Calculations with HSE06 in VASP are used to search 14 crystals of space group I-42m for an effective electron mass of 0.237 mₑ, within 0.010 mₑ. One candidate is calculated at a time. The candidates and their band gap, as obtained in earlier calculations, are listed in the table below.

| candidate | band gap (eV) |
|---|---|
| GaCd2AgS4 | 2.12 |
| Mg2ZnCdSe4 | 2.66 |
| CdCu2I4 | 2.66 |
| Be2GaCuS4 | 3.42 |
| CdAg2SnTe4 | 0.61 |
| GaCd2CuS4 | 1.92 |
| HfCdCu2S4 | 2.39 |
| CdAu2SnS4 | 0.31 |
| Li2HgSiSe4 | 2.22 |
| Zn2GaAgSe4 | 1.80 |
| GaAgHg2Te4 | 0.55 |
| AlCd2AuTe4 | 1.27 |
| GaCd2AuS4 | 1.45 |
| Mg2GaAgS4 | 3.30 |

Among crystals of space group I-42m, a larger band gap has in earlier results mostly gone with a larger effective electron mass. The choice of candidates is guided accordingly.

The initial candidate is Mg2ZnCdSe4, which gives 0.167 mₑ. The result lies below the target, so Mg2GaAgS4 is taken next because of its larger band gap of 3.30 eV. It gives 0.237 mₑ. The search is therefore complete, with this crystal as the result after two runs.